Search over strain along [010] under uniaxial stress for the band gap of Sn2TeS3 (C2)

Goal: find the strain along [010] under uniaxial stress at which the band gap of Sn2TeS3 (C2) reaches 2.909 eV, within 0.005 eV. Calculated with PBE0@PBE in GPAW. Structures were relaxed beforehand with a different method, r2SCAN. We can compute at -2.4, -1.6, -0.8 and 0 % and at no other settings.

Started at −1.6 %. Result: 2.944 eV. Too high. Probe at −0.8 % to find the direction. It gives 2.977 eV. A line through the last two points hits the target near −2.45 %. Closest option is −2.4 %. Got 2.910 eV. Close enough to 2.909 eV. Search done after three runs.